**Tuning the volume per atom of Al2Se3 (R3) by biaxial strain in the (0001) plane**

For Al2Se3 (R3), the volume per atom depends on the biaxial strain in the (0001) plane. This search finds the biaxial strain in the (0001) plane that gives a volume per atom of 24.3 Å³, within 0.1 Å³. The calculations are done with PBE+D4 in CP2K. The available settings are limited to 0, +0.75, +1.5 and +2.25 %.

At +2.25 %, the first run gives 25.2 Å³. The current value is too high. It is known that stretching a crystal usually gives it more volume. The search therefore moves to +0.75 %, which gives 24.6 Å³. The linear estimate through the two latest points is 0.00 %. Rounded to an available setting, this is 0 %. The calculation there gives 24.3 Å³. This meets the tolerance. The workflow ends the search.

The following table summarizes every run. Rows follow the order in which the runs were made.

| strain (%) | volume per atom (Å³) |
|---|---|
| 2.25 | 25.2 |
| 0.75 | 24.6 |
| 0 | 24.3 |